This search looks for the pressure at which the shortest interatomic distance of Sn (diamond) comes to 2.760 Å, within 0.010 Å, using r2SCAN in the unnamed code. The search is limited to the settings -2, -1, 0, 3, 7, 15, 30, 50, 75 and 100 GPa.

At 0 GPa, the first calculation yields 2.844 Å. Because pressure usually brings the atoms closer together, a result that is too high points to 15 GPa as the next setting. That run gives 2.651 Å. A straight line through the two latest results meets the target near 6.5 GPa, so the next run uses 7 GPa and returns 2.731 Å. A linear estimate from the last two runs puts the target near 4.1 GPa. We run at 3 GPa, the closest available setting, and obtain 2.787 Å. Both neighbouring settings, 3 GPa and 7 GPa, miss the tolerance, although their results lie on either side of the target of 2.760 Å. Of the two, 3 GPa is closer, with 2.787 Å. A linear estimate puts the target at about 4.9 GPa.

The table below gives each run in turn, in the order in which it was made.

| pressure (GPa) | shortest distance (Å) |
|---|---|
| 0 | 2.844 |
| 15 | 2.651 |
| 7 | 2.731 |
| 3 | 2.787 |